To pin down the share of Nb replaced by Ta at which Nb (bcc) had a density of 16.23 g/cm³, within 0.40 g/cm³, a series of PBE runs was made in VASP. Only a fixed set of settings was available for the simulations: 0, 25, 50, 75 and 100 %.

The initial run was made at 25 % and gave 10.52 g/cm³. The first value was too low. Without knowing which way to move, we ran a second calculation at 75 %, which gave 14.47 g/cm³. Fitting a straight line to the last two runs gave an estimate of about 97 %. The closest available setting was 100 %, and it yielded 16.42 g/cm³. This result fell within the tolerance, so no further runs were needed. In all, the search took three runs.

The table below lists every run described above, in the order in which it was made.

<table>
<tr><th>share replaced (%)</th><th>density (g/cm³)</th></tr>
<tr><td>25</td><td>10.52</td></tr>
<tr><td>75</td><td>14.47</td></tr>
<tr><td>100</td><td>16.42</td></tr>
</table>